Using PW91 in Quantum ESPRESSO, the density of states near the Fermi level is calculated for candidates from 12 crystals that contain tantalum in turn until one lies within 0.010 states/eV per atom of 0.292 states/eV per atom. Before the present calculations, each structure was relaxed with r2SCAN.

Each candidate's mean atomic mass is known beforehand and is given in the table below.

| candidate | structure | mean atomic mass (u) |
|---|---|---|
| ZrTaGe2 | P4/mmm | 104.4 |
| TaW2MoP4 | Amm2 | 96.1 |
| Ta3NbSi4 | Pmmm | 93.5 |
| TaW2MoN4 | Amm2 | 87.6 |
| Ta2MoSi6 | C222 | 69.6 |
| TiTaRu2 | P4/mmm | 107.7 |
| ZrTaC2 | P4/mmm | 74.0 |
| Ta2AlGe | Immm | 115.4 |
| TaBC2 | P3m1 | 53.9 |
| Ta2WSi6 | C222 | 79.4 |
| Ta2SiGe | Immm | 115.7 |
| TaSi | Cmmm | 104.5 |

In earlier results for crystals that contain tantalum, the mean atomic mass and the density of states near the Fermi level mostly rise together: a higher mean atomic mass comes with a higher density of states near the Fermi level. This is used to select candidates.

The first calculation, for TaW2MoN4, yields a density of states near the Fermi level of 0.445 states/eV per atom. To bring the value down, Ta2MoSi6 is calculated next, with a lower mean atomic mass of 69.6 u. It yields 0.292 states/eV per atom. This crystal meets the target, which ends the search.